The question now is which of 12 crystals of space group P6/mmm has an elastic constant C44 of 124 GPa, to within 6 GPa. I calculate the elastic constant C44 with PBE in the unnamed code, one candidate at a time.

For each candidate the formation energy is already available from earlier calculations. I list them here.

```
candidate  formation energy (eV/atom)
LaZn3Si2                       -0.176
LaAg3Si2                       -0.126
CdCo6Ge6                       -0.106
LiHgC12                        -0.116
LaLuRh6B4                      -0.676
LiCdC12                        -0.078
Co6MoSi6                       -0.465
MoO3                           -1.849
LiInC12                        -0.040
Zr3NbB8                        -0.949
LiMgC12                         0.012
ZrHfBe10                       -0.237
```

Among crystals of space group P6/mmm, a higher formation energy has mostly gone with a lower elastic constant C44 in earlier results, so I let that steer the search.

Starting with LaZn3Si2, I get 28 GPa. Too low, then. I move to Zr3NbB8, whose formation energy is lower at -0.949 eV/atom, and get 247 GPa. A linear estimate from the last two runs gives a formation energy of about -0.515 eV/atom. The closest candidate still available is Co6MoSi6, at -0.465 eV/atom, and it comes out at 124 GPa. The result lies within the tolerance of the target, which makes this the crystal I wanted.